## GaAs (zinc blende): finding the right biaxial strain in the plane normal to [001] for a target volume per atom

Take GaAs (zinc blende). Which biaxial strain in the plane normal to [001] gives it a volume per atom of 22.41 Å³, to within 0.05 Å³? We'll find out by running PBEsol in the unnamed code. We can't pick any setting we like. We can run at -2.5, -2, -1, -0.5, 0, +0.5, +1, +2, +2.5 and +3 %, and only there.

We start at 0 %. That gives 22.65 Å³. Our value is too high. Because stretching a crystal usually gives it more volume, the next step is -0.5 %. It gives 22.53 Å³. A linear estimate from the last two runs says about -1.00 %. Closest available is -1 %. It gives 22.40 Å³. This one is within the tolerance. So we are finished. It took three runs.